To find the biaxial strain in the (0001) plane at which BN (P-6m2) has a mean nearest-neighbour distance of 1.4869 Å (within 0.0030 Å), I ran a series of r2SCAN+rVV10 calculations with VASP 6.6.1. The choice is restricted to 0, +1.5, +3 and +4.5 %, since those are the only settings at which runs can be made.

Starting at +1.5 %, the calculation yields 1.4662 Å.

Because stretching a crystal usually moves its atoms apart, a result that is too low points toward +3 %. Running that setting gives 1.4879 Å. This is close enough to the target of 1.4869 Å, and the search ends after two runs.